The goal is to find, among 14 crystals that contain sodium, one with a band gap of 1.5 eV ± 0.2 eV. Each candidate is calculated with PBE+D3(BJ) in VASP. The table lists the volume per atom of each candidate, taken from earlier calculations.

| candidate | volume per atom (Å³) |
|---|---|
| NaF (rock salt) | 12.3 |
| NaH (rock salt) | 13.1 |
| NaI4 (P4/mmm) | 40.1 |
| Na3HSe (Pm-3m) | 17.5 |
| K16Na (Pmm2) | 67.3 |
| NaCl (rock salt) | 21.8 |
| NaH (CsCl type) | 12.2 |
| Na2F (CdI2 type) | 18.9 |
| Na3TeH (Pm-3m) | 20.0 |
| NaI (Cmmm) | 33.2 |
| NaSe4 (Pmmm) | 24.2 |
| NaCl (CsCl type) | 20.3 |
| Na2S (antifluorite) | 22.3 |
| NaI4 (C2/m) | 40.5 |

The choice of candidate follows a trend seen in earlier results for crystals that contain sodium: a larger volume per atom mostly comes with a smaller band gap.

1. For Na2F, the first candidate, the calculated band gap is 0.0 eV.
2. Too low. The next candidate, NaH (CsCl type), has a smaller volume per atom of 12.2 Å³ and gives 1.5 eV.

This crystal meets the target of 1.5 eV within tolerance, so the search stops.